The density across crystals of space group Pm-3m that contain selenium and the search for a chosen value

The aim is to identify, among 9 crystals of space group Pm-3m that contain selenium, one with a density of 6.2 g/cm³ within 0.2 g/cm³, and to this end the candidates are calculated one at a time with LDA in Quantum ESPRESSO.

Each candidate's mean atomic mass is available beforehand and is given in the following table.

```json
[
  {"candidate": "Mg4SeO3", "mean atomic mass (u)": 28},
  {"candidate": "Se", "mean atomic mass (u)": 79},
  {"candidate": "Ba3PbSe4", "mean atomic mass (u)": 117},
  {"candidate": "Ca4Se3O", "mean atomic mass (u)": 52},
  {"candidate": "BaPb3Se4", "mean atomic mass (u)": 134},
  {"candidate": "Ca4SeO3", "mean atomic mass (u)": 36},
  {"candidate": "Mg4Se3O", "mean atomic mass (u)": 44},
  {"candidate": "Pb4Se3S", "mean atomic mass (u)": 137},
  {"candidate": "Pb4SeS3", "mean atomic mass (u)": 125}
]
```

For crystals of space group Pm-3m that contain selenium, earlier results indicate that a higher mean atomic mass mostly comes with a higher density. This relation is used to direct the search.

The search opens with Pb4SeS3, for which the density comes to 8.2 g/cm³.

Since this is too high, a crystal with a lower mean atomic mass is taken next: Se, with a mean atomic mass of 79 u, which gives 6.2 g/cm³.

The search therefore ends with this crystal, which matches the target of 6.2 g/cm³ after two runs.